### Biaxial strain in the (100) plane needed for a given volume per atom of GeSn (Imm2)

Which biaxial strain in the (100) plane gives GeSn (Imm2) a volume per atom of 28.62 Å³, within 0.07 Å³? Runs with PET-MAD-S 1.6 in UPET are used to find it. Runs are available only at -1.2, 0, +1.2 and +2.4 %.

The search starts at 0 %. The result is 29.08 Å³. So far the result is too high. Because stretching a crystal usually gives it more volume, the search moved to −1.2 %. That run gave 28.62 Å³. The search finished after two runs. The last result is within the tolerance.